I searched for the pressure that gives ScNi2 (cubic Laves) a mean nearest-neighbour distance of 2.5315 Å, accepting a deviation of 0.0020 Å. All runs used AM05 with SIESTA. No settings other than 0, 2.5, 5 and 10 GPa can be used for the runs.

At 0 GPa, the calculation gives 2.5422 Å.

At this point the result is too high. It is known that pressure usually brings the atoms closer together, so the search moves to 5 GPa. This gives 2.5184 Å.

Linearly, the target would be reached at about 2.2 GPa. The nearest setting available is 2.5 GPa, and it yields 2.5307 Å.

The target is met at 2.5 GPa, where the calculation gives 2.5307 Å. In total, three runs were made.